Finding the biaxial strain in the (001) plane at which SrSe (rock salt) reaches a wanted isotopically pure lattice thermal conductivity at 300 K

Problem: at which biaxial strain in the (001) plane does the isotopically pure lattice thermal conductivity at 300 K of SrSe (rock salt) reach 15.2 W/(m K), within 0.5 W/(m K)? I answer this with PET-OMat-S calculations in UPET. I can only carry out calculations at -3, -1.5, 0, +1.5 and +3 % and at no other setting.

I start at 0 %, which gives 12.9 W/(m K).

Too low. I need a second run to see which way to move, and at +3 % I obtain 7.5 W/(m K).

From the last two points, a straight line gives roughly -1.3 %. The closest setting I can use is -1.5 %, and it gives 14.9 W/(m K).

I am now within the tolerance of the target and stop after three runs.

All runs from the steps above are listed below in the order I made them.

| strain (%) | lattice thermal conductivity at 300 K, single isotopes (W/(m K)) |
|---|---|
| 0 | 12.9 |
| 3 | 7.5 |
| -1.5 | 14.9 |